## Search over biaxial strain in the (001) plane for a target in-plane stress of Ca2MgP2H4O10 (P-1)

Runs with MACE-MPA-0 in MACE 0.3.16 were carried out on Ca2MgP2H4O10 (P-1) to find the biaxial strain in the (001) plane that gives an in-plane stress of −1.650 GPa, within 0.300 GPa. Only the settings -2, -1, +1 and +2 % are available for the runs.

A first run was made at +1 %, giving 1.548 GPa.

The value obtained so far is too high. Since more stretching needs more tensile stress, the next run is made with −2 %, which gives −3.692 GPa.

According to a straight line through the last two points, the target lies at about −0.8 %. A run at the nearest setting, −1 %, yielded −1.750 GPa.

As the target is reached within the tolerance, the search is stopped. Three runs were made in all.

The table below lists every run described above, in chronological order.

| strain (%) | in-plane stress (GPa) |
|---|---|
| 1 | 1.548 |
| −2 | −3.692 |
| −1 | −1.750 |